## Screening crystals that contain sulfur for a prescribed density

We search 12 crystals that contain sulfur for a density of 2.534 g/cm³ within 0.200 g/cm³. The density of each candidate is calculated separately with PBEsol in Quantum ESPRESSO. Below, each candidate is listed with its known mean atomic mass.

```
candidate          mean atomic mass (u)
LiZnPS4 (I-4)                      33.1
LiNbS2 (P6_3/mmc)                  41.0
Ba2SeS (R-3m)                      96.4
Hf2SN2 (P6_3/mmc)                  83.4
Hg4TeS3 (P-43m)                   128.3
Cu3PS4 (Pm)                        43.7
CsLi2CuS2 (P-6m2)                  45.7
Na4Mg2SeS3 (Fmm2)                  31.6
Ba2TeS (R-3m)                     108.6
ZnGaAsS (R3m)                      60.5
NaLi2CuS2 (P-6m2)                  27.4
ZrTiS2 (P4mm)                      50.8
```

Earlier results are available for crystals that contain sulfur. They show that the density mostly rises with the mean atomic mass, so a higher mean atomic mass points to a higher density. This guides the selection.

The search starts with LiNbS2, which gives 4.439 g/cm³. The result is above the target. A lower mean atomic mass is chosen next: Na4Mg2SeS3, with 31.6 u, which gives 2.060 g/cm³. A straight line through the last two results puts the target at a mean atomic mass of about 33.5 u. Of the remaining candidates, LiZnPS4 comes nearest, with 33.1 u. It gives 2.647 g/cm³. The result agrees with the target of 2.534 g/cm³ within the tolerance. This crystal is the one looked for.